## Finding the strain along [010] under uniaxial stress that gives Ge2SiN4 (Pm) a chosen band gap

The aim is to find the strain along [010] under uniaxial stress giving Ge2SiN4 (Pm) a band gap of 4.640 eV, accurate to 0.010 eV. Each run is an HSE06 calculation in VASP 6.6.1. Before these calculations, all structures had been relaxed using LDA. Any answer must be taken from the settings that can actually be run, which are -2, -1, 0, +1 and +2 %.

The search begins with a run at 0 %, giving 4.735 eV. This is above the target. With only one point, the direction is not yet clear, so we try +1 % next, which gives 4.636 eV. This meets the target of 4.640 eV within the tolerance, so no further runs are needed.